A crystal with a prescribed effective hole mass from among crystals that contain phosphorus

Among 11 crystals that contain phosphorus, I looked for one with an effective hole mass of 0.325 mₑ within 0.010 mₑ, calculating the effective hole mass with r2SCAN+D3(BJ)-ATM in the unnamed code for one candidate at a time.

Table 1 lists the band gap of each candidate, taken from earlier calculations.

| candidate | band gap (eV) |
|---|---|
| P4S3O3 (C2) | 2.307 |
| Ga4Cu2P2Se3S (C2) | 0.676 |
| ZnAlPS (R3m) | 2.544 |
| AsPO4 (Cmcm) | 1.628 |
| Al2In2SbAsP2 (Pmm2) | 1.152 |
| In4As3P (Cmm2) | 0.371 |
| GaAlP2 (P3m1) | 1.826 |
| AlGa2As2P (P3m1) | 1.524 |
| GaP (wurtzite) | 1.771 |
| Al2GaIn2P5 (R3m) | 1.542 |
| Al6As5P (P31m) | 2.137 |

For crystals that contain phosphorus, previous results indicate that the effective hole mass is mostly larger when the band gap is larger. This guided my selection.

I started the search with In4As3P, whose effective hole mass came out as 0.069 mₑ. With the result too low, I selected Al2In2SbAsP2, which has a larger band gap of 1.152 eV. It yielded 0.207 mₑ. A straight line through the last two results puts the target at a band gap of about 1.820 eV. Of the remaining candidates, GaAlP2 comes closest, at 1.826 eV, and it gave 0.348 mₑ. Drawing a straight line through the two most recent points, I expect the target at a band gap of roughly 1.716 eV. I therefore calculated GaP, whose band gap of 1.771 eV is the closest left, and obtained 0.288 mₑ. The search did not yield a crystal with the target value of 0.325 mₑ. From the trend in my results and the rule I followed, the band gap of such a crystal should lie between 1.771 eV and 1.826 eV, but no candidate that I have not yet computed falls there. The closest was GaAlP2, with 0.348 mₑ.